## Search among crystals of four elements by formation energy

Among 10 crystals of four elements, a crystal with a formation energy of -1.31 eV/atom within 0.10 eV/atom is sought. The formation energy is calculated for one candidate at a time, with MACE-MPA-0 in MACE 0.3.16. For each candidate, the mean nearest-neighbour distance has been obtained in earlier calculations. The values are as follows.

| candidate | structure | mean nearest-neighbour distance (Å) |
|---|---|---|
| ZrHfTa2O8 | I-4 | 1.99 |
| MnCo2WP2 | Pmn2_1 | 2.26 |
| In3AgAu2Sn6 | Cm | 2.96 |
| GaInB2N4 | P2/m | 1.56 |
| Sr2ZrRuO6 | I4/m | 2.15 |
| Ge2Sn2Te3Se | P4/mmm | 3.02 |
| AlCu2AgTe4 | I-42m | 2.62 |
| Sc2AlBiO6 | R3 | 2.02 |
| La4Te3SO4 | Cm | 2.47 |
| Zr4Hf2C3N3 | C2/m | 2.30 |

Among crystals of four elements, a larger mean nearest-neighbour distance has mostly gone with a higher formation energy in earlier results. The choice of candidate is guided by this.

The first candidate is ZrHfTa2O8, with a calculated formation energy of -3.09 eV/atom. A larger mean nearest-neighbour distance is sought because the last value is too low. The candidate AlCu2AgTe4 (2.62 Å) is taken and gives -0.21 eV/atom. A straight-line estimate through the last two results gives a mean nearest-neighbour distance of about 2.38 Å. The nearest remaining candidate, Zr4Hf2C3N3 at 2.30 Å, yields -1.28 eV/atom. This crystal is therefore the one sought, and the search ends after three runs.